Thickness of a film with (110) faces that gives GaCuSe2 (I-42d) the wanted minimum direct gap

Calculations with PBE in GPAW 26.7.0 are used to find a suitable thickness of a film with (110) faces for GaCuSe2 (I-42d). The target is a minimum direct gap of 0.99 eV. The tolerance is 0.02 eV. The available settings are limited to 4, 6, 8.1 and 10.1 Å.

Run one uses 4 Å. It yields 1.83 eV. The first run used the setting at one end of the range, and its value is too high. Only settings on one side of it remain. The next run uses 6 Å. It gives 1.03 eV. The value approached the target but did not reach it. The setting is moved further, to 8.1 Å. There the value is 0.99 eV. The result is close enough to the target. The search finishes after three runs.